The task is to find the share of V replaced by Cr at which TaVC2 (P-6) has a density of 9.84 g/cm³, to within 0.03 g/cm³. Calculations with PET-OMat-S, run in UPET, are used for this. Runs can be carried out at 0, 33.3, 66.7 and 100 %, and at no other setting.

The search starts at 33.3 %. The result there is 9.77 g/cm³. The value is too low. To learn which way it moves, a second run is made at 0 %, and the result is 9.64 g/cm³. The last two results, joined by a straight line, meet the target at about 51 %. At 66.7 %, the available setting closest to this, the result is 9.93 g/cm³. Results for the neighbouring settings 33.3 % and 66.7 % enclose the target of 9.84 g/cm³, but no available setting lies within the tolerance. The best result is that of 33.3 %: 9.77 g/cm³. A linear estimate places the target at about 48 %.